**Selection of crystals that contain nickel by density**

To find which of 10 crystals that contain nickel came to a density of 6.823 g/cm³, within 0.100 g/cm³, candidates were calculated singly in VASP 6.6.1 with rev-vdW-DF2. For all candidates, the mean atomic mass was known beforehand:

```
candidate,structure,mean atomic mass (u)
CrTl2Ni3Se4,P-4m2,95
NiPtSi2,Pmc2_1,77
Ni2Ir2SiGe,P4mm,100
Co3Ni2Ag,P-3m1,67
Ni2Ru2SiGe,P4mm,70
MnNi,Amm2,57
ScNi6AsP3,P-6m2,51
TiZnNi2,Heusler,58
CoNiN2Cl2,Amm2,36
NiPd3Te4,R3m,111
```

Among crystals that contain nickel, a higher mean atomic mass had mostly gone with a higher density in earlier results. The choice was guided by this.

First, TiZnNi2 was taken, giving a density of 7.708 g/cm³.

The result was too high, so a crystal with a lower mean atomic mass was taken next: ScNi6AsP3, whose mean atomic mass is 51 u. It gave 6.879 g/cm³.

The search ended here, since this was the crystal that had been sought.